# Setting the band gap of Ge (diamond) through the choice of biaxial strain in the (111) plane

At which biaxial strain in the (111) plane does the band gap of Ge (diamond) reach 0.34 eV, within 0.01 eV? HSEsol calculations in VASP 6.6.1 answer this. Structures were relaxed beforehand with PBE. Only -1.6, -0.8, 0 and +1.6 % are available as settings for the runs.

At +1.6 %, the first result is 0.19 eV. With the starting setting at one end of the range giving too low a value, all remaining candidates lie on one side. Running -0.8 % gives 0.34 eV. That meets the target 0.34 eV within the tolerance. Search complete after two runs.